The question here is which of 8 crystals of three elements has an elastic constant C11 of 131.11 GPa, within 5.00 GPa. The elastic constant C11 is calculated one candidate at a time with MACE-MPA-0 in MACE 0.3.16.

Earlier calculations provide the volume per atom for every candidate, as summarised below.

```
candidate	volume per atom (Å³)
GePb2C (P3m1)	24.994
Na2SeO (P31m)	20.298
Cr3AlN (Pm-3m)	11.277
Mn2FeGe (F-43m)	11.837
Si3Ge5C2 (R3m)	17.695
Pb7Se5S2 (R-3m)	29.363
Cu3AsSe4 (P-43m)	22.323
Si4Ge7Sn3 (R3m)	24.764
```

Among crystals of three elements, a larger volume per atom has mostly gone together with a lower elastic constant C11 in earlier results. The search uses this as a guide.

We start with Mn2FeGe, which gives 178.62 GPa. This is too high, so a crystal with a larger volume per atom is next: Si3Ge5C2, whose volume per atom is 17.695 Å³. It gives 128.12 GPa. It matches the target of 131.11 GPa within the tolerance, and the search stops after two runs.